### Value of the pressure for a chosen density in NbAs (I4_1md)

Which pressure gives NbAs (I4_1md) a density of 8.116 g/cm³, within 0.020 g/cm³? Runs with PBE in GPAW settle the question. Calculations are available only at the following settings: 0, 2.5, 5 and 10 GPa.

The search begins at 2.5 GPa, with a result of 8.001 g/cm³. The result is too low, and because pressure raises the density, the next setting is 10 GPa. It yields 8.325 g/cm³.

A straight line through the last two runs reaches the target at about 5.2 GPa. The nearest available setting, 5 GPa, gives 8.113 g/cm³. This is within the tolerance, which ends the search after three runs.